For Ag2Se (Pn-3m), the pressure giving a minimum direct gap of 1.568 eV, within 0.004 eV, is located through LDA calculations in VASP 6.6.1. The available settings are limited to 0, 0.5, 1 and 1.5 GPa. No other values can be run.

At 0 GPa, the result is 1.483 eV. The opening run at the end of the available range fell short of the target. With one side excluded, 1 GPa is tried next. It gives 1.540 eV. The last two runs, joined by a straight line, meet the target at roughly 1.49 GPa. The next run is at 1.5 GPa: 1.568 eV. The target is met within the tolerance, which ends the search.